### A crystal with a chosen elastic constant C13 among crystals that contain molybdenum

You wanted to know which of the 8 crystals that contain molybdenum has an elastic constant C13 of 9.9 GPa, within 0.1 GPa. Since the elastic constant C13 has to be calculated for one candidate at a time, I ran them one after another with GFN1-xTB in tblite.

Earlier calculations give the volume per atom for every candidate, and I have collected these in the following table.

\begin{tabular}{lr}
\hline
candidate & volume per atom (Å³) \\
\hline
TaMo3S8 (P-6m2) & 17.648 \\
NbMoS4 (R3m) & 16.767 \\
WMoSe4 (P-6m2) & 19.350 \\
W2Mo2TeS7 (P3m1) & 17.397 \\
W2Mo2SeS7 (P3m1) & 17.495 \\
NbW2MoS8 (P-6m2) & 17.017 \\
LiMo3S6 (P-3m1) & 16.209 \\
NbWMo2S8 (P3m1) & 17.149 \\
\hline
\end{tabular}

The choice was guided by earlier results for crystals that contain molybdenum, where those with a larger volume per atom mostly have a lower elastic constant C13.

I started with NbW2MoS8, whose elastic constant C13 came out at 14.1 GPa. Being too high, the result pointed to a crystal with a larger volume per atom. That was W2Mo2SeS7, at 17.495 Å³, with a result of 12.9 GPa. Since the result was above the target, I moved to TaMo3S8, with a larger volume per atom of 17.648 Å³, and got 12.7 GPa. This was too high, which called for a larger volume per atom. I chose WMoSe4 at 19.350 Å³, and the result was 9.8 GPa. This time the result was 9.8 GPa for WMoSe4, close enough to 9.9 GPa, and four runs had been enough.